Finding the biaxial strain in the (001) plane at which ZrCo2 (cubic Laves) reaches a target density

The task is to bring the density of ZrCo2 (cubic Laves) to 8.330 g/cm³, within 0.006 g/cm³, by changing the biaxial strain in the (001) plane. Each run is a PET-OMat-S calculation in UPET. The available settings are 0, +0.5, +1 and +1.5 %. Runs at any other setting are not possible.

We start at +1 %. The result is 8.371 g/cm³. From physics we know that stretching a crystal usually lowers its density. The current value is too high, so we move to +1.5 %. The result is 8.329 g/cm³. The value matches 8.330 g/cm³ within the tolerance, and no further run is needed. If we interpolate between the runs, we get 8.330 g/cm³ exactly at about +1.488 %.